### KLiSn4Cl10 (I422): finding the pressure that gives a chosen band gap

This search looks for the pressure that brings the band gap of KLiSn4Cl10 (I422) to 2.62 eV, with a tolerance of 0.01 eV, using PBEsol calculations run in CP2K. The available settings for this search are 0, 1.5, 3 and 4.5 GPa, so the answer has to be taken from these alone.

At 0 GPa, the starting point, the result is 2.71 eV.

The starting setting was at one end of the range, and the value it produced is too high. This leaves only settings on one side to try. We therefore continue with 3 GPa, which yields 2.62 eV. This is within the tolerance of the target, so the search ends here.